The question was which of 12 crystals of space group Imm2 has a formation energy of -0.5582 eV/atom, within 0.0200 eV/atom. I calculated the formation energy one candidate at a time with PBE+D4 in CP2K.

Earlier calculations already give the volume per atom of every candidate, listed below.

```
candidate  volume per atom (Å³)
In3SbP2                   28.63
GaIn4Sb5                  33.93
Al4GaSb5                  29.11
B4PN3                     10.43
AlGa2As2P                 22.01
P3N5                       9.23
Al3AsP2                   21.10
Ga3AsN2                   14.60
Al3AsN2                   13.27
AlGa2As2N                 18.19
In3AsN2                   19.36
In3SbPN                   24.79
```

For crystals of space group Imm2, previous results suggest that the volume per atom and the formation energy mostly rise together. Candidates with a larger volume per atom should therefore have a higher formation energy, and I chose on that basis.

The first candidate was GaIn4Sb5, and its formation energy came out as -0.0561 eV/atom.

With the result too high, Al3AsP2 came next because of its smaller volume per atom (21.10 Å³). It gave -0.5501 eV/atom.

Since this is within the tolerance, this crystal is the answer, found after two runs.